**Selecting from crystals of three elements by density**

The task is to find, among 12 crystals of three elements, one whose density is 6.617 g/cm³ within 0.200 g/cm³. Calculations use PET-OMat-S in UPET, one crystal at a time. Each candidate's mean atomic mass is known beforehand, as listed below.

```
candidate  structure  mean atomic mass (u)
CoIr3Sn4          R3                 138.8
Ti3Si3N8          R3                  24.3
MgCd4Te5       I-4m2                 111.2
Ti4Pd7Ge6      Im-3m                  80.7
In3Pd3Sn2        R3m                 112.6
Al3InN4        P-6m2                  31.5
Nb2CoCu           Pm                  77.1
PrAlO3          R-3c                  43.2
CoCu3Ag         Imm2                  71.5
VCrTe3           R-3                  97.1
Ca2SbI          P3m1                  82.2
Mg2CrB6       P6/mmm                  18.4
```

Among crystals of three elements, a higher mean atomic mass has mostly gone with a higher density in earlier results, and the choice follows this.

1. First: CoCu3Ag, with a density of 9.211 g/cm³.
2. That is too high, so a crystal with a lower mean atomic mass is next: PrAlO3, at 43.2 u. It gives 6.526 g/cm³.

The match to 6.617 g/cm³ identifies this crystal as the one sought. Two runs were made in all.